### Tuning the lattice parameter a of MnGaNi2 (I4/mmm) through the pressure

The lattice parameter a of MnGaNi2 (I4/mmm) depends on the pressure. We look for the pressure that gives 3.653 Å, within 0.005 Å. For this we run PBEsol calculations in VASP 6.6.1. Settings in between cannot be run. The allowed settings are 0, 5, 10 and 15 GPa.

We begin with 0 GPa. This gives 3.733 Å. So far the result is too high. Since pressure usually shortens the lattice parameters, we move to 5 GPa. The result is 3.699 Å. Draw a straight line through the last two results. It meets the target near 11.8 GPa. The closest setting we can use is 10 GPa, which gives 3.669 Å. By a straight line through the last two points, the target lies at about 12.7 GPa. We run at 15 GPa, the nearest setting. This gives 3.642 Å. The settings 10 GPa and 15 GPa are neighbours. The target of 3.653 Å lies between their results. Neither result is within the tolerance. The closer one is 15 GPa, with 3.642 Å. A straight line between the two results reaches 3.653 Å at about 13.0 GPa.